# Screening crystals that contain sulfur for a target minimum direct gap

The aim is to find, among 13 crystals that contain sulfur, a crystal whose minimum direct gap is within 0.20 eV of 1.57 eV. Each candidate is calculated in turn with G0W0@PBE in VASP 6.6.1. The calculations use structures previously relaxed with PBE. Known values of mean atomic mass for the candidates are given below.

| candidate | structure | mean atomic mass (u) |
|---|---|---|
| BeS | zinc blende | 21 |
| Mg2ZrTiS6 | R3 | 38 |
| LaAgSO | P4/nmm | 74 |
| InCo3SnS2 | R-3m | 68 |
| SiGeS4 | I-4 | 38 |
| Zn4TeSeS2 | P3m1 | 67 |
| MgS | rock salt | 28 |
| Tl3AsSe2S | Cm | 125 |
| CaS | zinc blende | 36 |
| Mg2SeS | P3m1 | 40 |
| Pb2SeS | R-3m | 131 |
| Ge2TeS | Cm | 76 |
| Na2Li2Se3S | P3m1 | 41 |

For crystals that contain sulfur, earlier results indicate that the minimum direct gap is mostly smaller where the mean atomic mass is higher. This guides the choice.

1. First, InCo3SnS2 is calculated, giving 0.62 eV.
2. Too low. The next candidate has a lower mean atomic mass: Na2Li2Se3S, at 41 u, gives 1.51 eV.

This crystal matches the target of 1.57 eV within tolerance and is the one sought, found after two runs.